**Finding a target band gap among crystals of two elements**

Which of 10 crystals of two elements has a band gap of 1.895 eV, within 0.100 eV? We calculate the band gap for one candidate at a time with r2SCANh in VASP 6.6.1. The crystal structures come from a prior relaxation with PBEsol.

The following table gives the mean atomic mass of the candidates, known before the search.

```
candidate           mean atomic mass (u)
AlN (zinc blende)                     20
La2O3 (P-3m1)                         65
SnO2 (Fd-3m)                          50
PbS (zinc blende)                    120
AlSb (zinc blende)                    74
SnO2 (P3_221)                         50
Ta2O5 (Pmmn)                          63
CdTe (wurtzite)                      120
BeSe (zinc blende)                    44
ZnTe (P6_3mc)                         96
```

Earlier results for crystals of two elements show that those with a higher mean atomic mass mostly have a smaller band gap. This guides the choice of the next candidate. The first candidate is SnO2 (P3_221), with a band gap of 3.099 eV. This is too high, so the next candidate has a higher mean atomic mass: AlSb, at 74 u. It gives 1.948 eV. That identifies the crystal in question, which ends the search after two runs.